A search through crystals of two elements for a given density

This search covers 10 crystals of two elements. The goal is a density of 6.7 g/cm³, within 0.5 g/cm³. Candidates are calculated one at a time with PBEsol+rVV10 in Quantum ESPRESSO 7.5.

For all candidates, the mean atomic mass is known in advance. It is listed below.

| candidate | mean atomic mass (u) |
|---|---|
| MoS2 (R3m) | 53.4 |
| TiMo (Cmmm) | 71.9 |
| BN (zinc blende) | 12.4 |
| TlBr (CsCl type) | 142.1 |
| PdPt (R-3m) | 150.8 |
| PbO (P4/nmm) | 111.6 |
| CuPd (R-3m) | 85.0 |
| AgAu (WC type) | 152.4 |
| NiPt (P4/mmm) | 126.9 |
| TiNi (CsCl type) | 53.3 |

Earlier results for crystals of two elements show a trend. Those with a higher mean atomic mass mostly have a higher density. We use this to choose the next candidate.

PbO is calculated first. Its density is 10.3 g/cm³. We are above the target. Next is CuPd, with a lower mean atomic mass of 85.0 u. Its result is 11.0 g/cm³. With CuPd, the result moved in the wrong direction. The rule of thumb failed here. Other factors besides the mean atomic mass must matter. The search goes on. We are above the target. Next is TiNi, with a lower mean atomic mass of 53.3 u. Its result is 6.9 g/cm³. The tolerance is met. We have found the crystal we were looking for.